# Looking for a target minimum direct gap among crystals that contain magnesium

This search goes through 12 crystals that contain magnesium to find one with a minimum direct gap of 1.512 eV, within 0.100 eV. The minimum direct gap is calculated for one candidate at a time, using PBEsol in GPAW 26.7.0.

The mean atomic mass is already known for every candidate, as listed below.

| candidate | mean atomic mass (u) |
|---|---|
| MgSc4ZnS8 (F-43m) | 38 |
| Mg3Zn2Hg3Se8 (Cmm2) | 90 |
| MgHCl (P6_3/mmc) | 20 |
| Mg3CdS4 (Amm2) | 39 |
| Mg2Zn2TeSe3 (Pm) | 68 |
| K2MgC2O6 (R-3m) | 20 |
| MgZn2CdSe4 (Amm2) | 73 |
| MgZn4Cd3O8 (P3m1) | 47 |
| MgSiO3 (C2/c) | 20 |
| MgZn3Se4 (Pm) | 67 |
| Mg2ZnGeO4 (P4mm) | 31 |
| LaYMgO4 (Aem2) | 45 |

Earlier results for crystals that contain magnesium show that those with a higher mean atomic mass mostly have a smaller minimum direct gap. We use that to pick the next candidate. The first candidate, LaYMgO4, gives 3.899 eV. That is too high, so we pick a crystal with a higher mean atomic mass next: Mg3Zn2Hg3Se8, whose mean atomic mass is 90 u. It gives 0.619 eV. A linear estimate from the last two results points to a mean atomic mass of roughly 78 u. The closest remaining candidate is MgZn2CdSe4, at 73 u, which gives 1.192 eV. Drawing a straight line through the last two points, the target should be near a mean atomic mass of 64 u. We take MgZn3Se4 (67 u), the nearest one left, and get 1.452 eV. So this crystal matches within the tolerance, and the search stops here.